The thickness of a film with (11-20) faces is adjusted until the work function of AuSnBi (P3m1) lies within 0.009 eV of 4.223 eV. Each run uses PBEsol as implemented in GPAW 26.7.0 with local orbitals. The search is restricted to 4.2, 6.3, 8.4 and 10.5 Å, since runs are possible at these settings alone.

A first calculation is made at 4.2 Å. It yields 4.257 eV. The first run was made at an extreme setting. Its result was too high. This left only the settings on one side as candidates. The next choice was 8.4 Å, which gave 4.151 eV. The runs at 4.2 Å and 8.4 Å enclose the target. The intermediate setting 6.3 Å gives 4.229 eV. With this result, the target of 4.223 eV is met within the tolerance. The search is complete.